Finding the pressure that gives TaVS5 (I4mm) the wanted mean nearest-neighbour distance

This search looks for the pressure at which the mean nearest-neighbour distance of TaVS5 (I4mm) hits 2.239 Å to within 0.001 Å, using PET-OMat-S as implemented in UPET. Calculations can be done at 0, 0.5, 1 and 1.5 GPa, and at no other setting.

At 0 GPa the result is 2.247 Å.

The value so far is too high. Since pressure usually brings the atoms closer together, the next setting to try is 1 GPa, which gives 2.231 Å.

Drawing a straight line through the last two points puts the target near 0.50 GPa. So we go to 0.5 GPa, which gives 2.239 Å.

This is within the tolerance, and the search is complete after three runs.

To keep the record complete, every run described above appears in the table below, earliest first.

| pressure (GPa) | mean nearest-neighbour distance (Å) |
|---|---|
| 0 | 2.247 |
| 1 | 2.231 |
| 0.5 | 2.239 |